## Screening crystals of space group P-6m2 for a target maximum zone-centre phonon frequency without LO shift

Using rVV10 in the unnamed plane-wave code, I went through 10 crystals of space group P-6m2 one at a time to find one with a maximum zone-centre phonon frequency without LO shift of 399.26 cm⁻¹, allowing 8.00 cm⁻¹.

The table below lists the bulk modulus of each candidate, taken from earlier calculations.

| candidate | bulk modulus (GPa) |
|---|---|
| VSbS4 | 40 |
| NbReMo2S8 | 53 |
| MoTeSe | 45 |
| NbSbS4 | 44 |
| WMoTe4 | 40 |
| TaWS4 | 58 |
| MoAsBr | 49 |
| WMoS4 | 59 |
| NbWTe4 | 39 |
| TaSbS4 | 45 |

Earlier results for crystals of space group P-6m2 showed that those with a higher bulk modulus mostly had a higher maximum zone-centre phonon frequency without LO shift, so I used that to guide the choice.

My first pick was MoAsBr, with a result of 214.45 cm⁻¹. Too low, so I moved to a higher bulk modulus and tried WMoS4, whose bulk modulus is 59 GPa. The result was 444.08 cm⁻¹. The last two points, on a straight line, pointed to a bulk modulus of about 57 GPa. Among the remaining crystals, TaWS4 with 58 GPa was closest. It gave 397.63 cm⁻¹. That was within the tolerance of the target, so this crystal was the one I was looking for.